### Screening crystals of space group I-42d that contain nitrogen for a target band gap

Which of 13 crystals of space group I-42d that contain nitrogen reaches a band gap of 2.08 eV, within 0.10 eV? To answer this, I computed the band gap of one candidate at a time with PBE in GPAW.

The volume per atom of every candidate is known from earlier calculations and is given in the following table.

```
candidate  volume per atom (Å³)
TiSi2N4                    10.8
Si2GeN4                    10.4
Si2PbN4                    12.1
Ge2SnN4                    12.8
InAlN2                     13.0
BeSiN2                      8.6
MgSiN2                     10.9
MgHfN2                     14.3
MgSnN2                     14.3
AgPN2                      11.3
SiGeN2                     12.4
LiPN2                       9.6
GeSnN2                     14.8
```

For crystals of space group I-42d that contain nitrogen, previous results indicate that the band gap is mostly smaller when the volume per atom is larger. This guided my selection.

My first calculation was for InAlN2, giving 1.30 eV.

The result lies below the target, which calls for a smaller volume per atom. I took Si2PbN4, at 12.1 Å³, and its calculation gave 0.84 eV.

With Si2PbN4, the value went the wrong way, despite the rule of thumb. I conclude that the volume per atom is not all that counts, and I continued with the remaining candidates. With the result too low, I selected TiSi2N4, which has a smaller volume per atom of 10.8 Å³. It yielded 2.09 eV.

With this result inside the tolerance, I identified this crystal as the one sought.